Finding the pressure that gives BeSO4 (I-4) a chosen mean nearest-neighbour distance

I looked for the pressure at which the mean nearest-neighbour distance of BeSO4 (I-4) reaches 1.4946 Å, within 0.0006 Å, by calculating it with PET-OMAD-S in UPET. Only 0, 4, 8, 12 and 16 GPa can be used as settings.

Starting at 0 GPa, I obtain 1.5043 Å. The value so far is too high. Since pressure usually brings the atoms closer together, I moved to 8 GPa, which gave 1.4975 Å. A straight line through the last two runs reaches the target at about 11.4 GPa. The nearest available setting is 12 GPa, which gives 1.4947 Å. This is within the tolerance of the target, so I stopped the search here.